# Screening of crystals that contain caesium for a chosen band gap

Calculations with PBE (FLEUR MaX-R8.1) were run on one candidate after the other to find which of 14 crystals that contain caesium has a band gap of 1.39 eV, with a tolerance of 0.20 eV. Before these calculations, the structures had been relaxed with PBEsol.

The table that follows gives the mean atomic mass of each candidate, known in advance.

```
candidate,mean atomic mass (u)
CsSrBr3 (cubic perovskite),92
CsMgCl3 (R-3m),53
Cs2Pb2BrCl5 (Cmmm),94
Cs2SnBr6 (Fm-3m),96
Cs2NaAlH6 (Fm-3m),32
Cs2LiGaF6 (P-3m1),46
CsLuS2 (R-3m),93
Cs2AgSbCl6 (Fm-3m),71
Cs2LiAsBr6 (P4/mmm),83
Cs2CdPbCl6 (P4/mmm),80
CsSnBr3 (cubic perovskite),98
Cs2TeBr3Cl3 (R3m),82
CsNa2CuTe2 (P4mm),83
CsKNaAlH6 (F-43m),23
```

For crystals that contain caesium, earlier results indicate that the band gap is mostly smaller where the mean atomic mass is higher. This relation was used to choose candidates.

1. To begin, CsLuS2 is taken, giving a band gap of 1.99 eV.
2. As the value is above the target, CsSnBr3 is chosen next for its higher mean atomic mass of 98 u, and it gives 0.34 eV.
3. Since the value falls short, a candidate with a lower mean atomic mass comes next. That is Cs2Pb2BrCl5 (94 u), which gives 1.97 eV.
4. Too high. A crystal with a higher mean atomic mass is chosen, Cs2SnBr6 (96 u), and gives 1.34 eV.

Hence this crystal is the one being looked for, and no further candidates need to be examined.